The transverse strain of Na2PF (P3) should come to 0.689 % (tolerance 0.060 %). The strain along [0001] under uniaxial stress is varied, and each setting is calculated with PBEsol in VASP 6.6.1. The available settings are -1.5, -0.75, +0.75 and +1.5 %, and no others can be run.

First run at +0.75 %: -0.302 %. A crystal that is stretched in one direction usually shrinks across it. With the value too low, that points to -1.5 % as the next setting. Result: 0.668 %. That is within the tolerance of the target, so the search stops here.